Search among 13 crystals that contain vanadium for a volume per atom of 27.1 Å³ within 0.3 Å³, calculating one candidate at a time with PW91 in GPAW 26.7.0. Known mean atomic mass of the candidates:

```
candidate             mean atomic mass (u)
ZrVC2 (R-3m)                          41.5
TaVGe2 (Pmm2)                         94.3
TaVC2 (P4/mmm)                        64.0
TiVC2 (P4/mmm)                        30.7
VIr (P4/mmm)                         121.6
TiV2Si6 (C222)                        35.4
V2Co2SiSn (P-4m2)                     61.1
VCoSi (half-Heusler)                  46.0
VNi2Si (Pmm2)                         49.1
VNi3 (I4/mmm)                         56.8
VPb3 (Pm-3n)                         168.1
VGe3 (Pm-3n)                          67.2
VSi3 (Pm-3n)                          33.8
```

Earlier results for crystals that contain vanadium show that those with a higher mean atomic mass mostly have a larger volume per atom. This guides the choice.

Run 1 is TaVC2, with volume per atom at 10.3 Å³. That is too low, so the next candidate has a higher mean atomic mass: VPb3, with 168.1 u. It gives 27.3 Å³. This crystal lies within tolerance of the target, and the search is complete.